**Adjusting the pressure to bring AuHg2Bi (F-43m) to a target lattice parameter a**

Aim: find the pressure at which AuHg2Bi (F-43m) has a lattice parameter a of 7.26 Å (tolerance 0.01 Å). Method: PET-OMat-S, run in UPET. Possible settings for the runs: 0, 1.5, 3 and 6 GPa only.

At 0 GPa the result is 7.32 Å. The result is too high, and pressure usually shortens the lattice parameters. Moved to 3 GPa accordingly, which gives 7.20 Å. Drawing a straight line through the last two points puts the target near 1.5 GPa. The closest setting on offer is 1.5 GPa. Result: 7.26 Å. Inside the tolerance, so search finished. Total: three runs.